The task is to determine at which biaxial strain in the (001) plane the strain normal to the plane of TaNbIr2 (P4/mmm) comes to −1.327 % within 0.100 %. Each run is a PBEsol calculation in VASP 6.6.1. We are restricted to the settings -1.6, -0.8, +0.8 and +1.6 %, and no other runs can be performed.

The first run, at −1.6 %, gives 1.552 %.
So far the value is too high. Since a crystal that is stretched in a plane usually gets thinner across it, the next setting should lie on the side that corrects this, and we therefore try −0.8 %, which gives 0.730 %.
We are closer but not yet there, so we continue in the same direction to +1.6 %, where we find −1.303 %.
This falls within the tolerance, and with it the search ends after three runs in all.